The band gap of BeSe (zinc blende) was calculated with GPAW 26.7.0 at the RPBE level for several values of the strain along [111] under uniaxial stress, until a value of 3.802 eV was reached within 0.002 eV. The crystal structures had been relaxed beforehand with PBEsol. Only the settings -0.75, 0, +0.75 and +1.5 % could be sampled in the calculations.

The first calculation, performed at 0 %, yielded 3.796 eV.

The value was too low. To establish the direction of the change, a further run was carried out at -0.75 %, which gave 3.719 eV.

A step in the opposite direction, to +1.5 %, was taken because the previous one had increased the deviation. This gave 3.807 eV.

With the target between the values obtained at 0 % and +1.5 %, the setting +0.75 % was tried next, giving 3.802 eV.

This result agrees with the target within the tolerance, so that no further runs were required.